The goal here is to find, among 11 crystals that contain tin, a crystal with a formation energy of -0.4465 eV/atom, within 0.0900 eV/atom. Each candidate is calculated separately with MACE-MPA-0+D3(BJ) in MACE. The following table shows the known mean atomic mass of each candidate.

```
candidate   structure  mean atomic mass (u)
ZrSi2SnO8        P3m1                    33
HfSn3O8         I-42m                    55
SnSiO4           Pmmm                    35
Sn4Se5S3           Cm                    80
HfSnO4         I4_1/a                    60
BaSr2Sn3O9     P4/mmm                    54
Cd2SiSnO6          R3                    47
Sn5SeS9          P3m1                    64
MgSc2SnO6       P-6m2                    33
Rb2SnBr6        Fm-3m                    85
SiSn3O8          Pmmm                    43
```

We can narrow the search with a trend seen in earlier results for crystals that contain tin: those with a higher mean atomic mass mostly also have a higher formation energy.

First, we calculate SiSn3O8. The result is -2.0365 eV/atom. Too low. The next choice is Sn4Se5S3, with a higher mean atomic mass of 80 u, and it yields -0.4613 eV/atom. Sn4Se5S3 gives -0.4613 eV/atom, close enough to -0.4465 eV/atom, and the search is complete.